Goal: a mean nearest-neighbour distance of 2.528 Å for ZrW3Si4 (Pmm2), within 0.001 Å, by tuning the shear strain between [001] and [010]. Calculations: PBEsol in Quantum ESPRESSO. My runs have to be done at one of 0, +1.5, +3 and +4.5 %.

First setting tried: 0 %. Result: 2.542 Å. My starting point was already at the end of the range, and the result there was too high. That leaves only one direction to go, so the next run was +3 %, which gave 2.528 Å. Close enough to 2.528 Å. Search done.